Matching a set density within crystals of space group R-3

Among 10 crystals of space group R-3, the search looks for a density of 6.3 g/cm³, within 0.2 g/cm³. Each candidate receives its own calculation with PET-OMAD-S+D3(BJ) in UPET. Below, the table shows the mean atomic mass of each candidate, available beforehand.

```
candidate,mean atomic mass (u)
MgSnO3,38.2
SrTiO3,36.7
AlGaO3,28.9
BaZrB2O6,34.6
Sr2TaBiO6,66.1
TiZnO3,32.2
MgTiO3,24.0
CaTiO3,27.2
LiAsF6,24.5
Ba2TaBiO6,76.1
```

In earlier results for crystals of space group R-3, the density is mostly higher when the mean atomic mass is higher. The candidates are chosen with this in mind. The first candidate is CaTiO3. Its density is 3.9 g/cm³. The value is too low, so Sr2TaBiO6, with a higher mean atomic mass of 66.1 u, comes next and gives 7.7 g/cm³. The result exceeds the target. The search moves to a lower mean atomic mass and takes SrTiO3 (36.7 u), which gives 4.8 g/cm³. Too low. A candidate with a higher mean atomic mass follows, namely MgSnO3 at 38.2 u, and yields 5.7 g/cm³. After four runs, the search stops with no crystal found. The results and the guiding rule give the wanted crystal a mean atomic mass between 38.2 u and 66.1 u, yet none of the untried candidates lies there. MgSnO3 comes closest, with 5.7 g/cm³.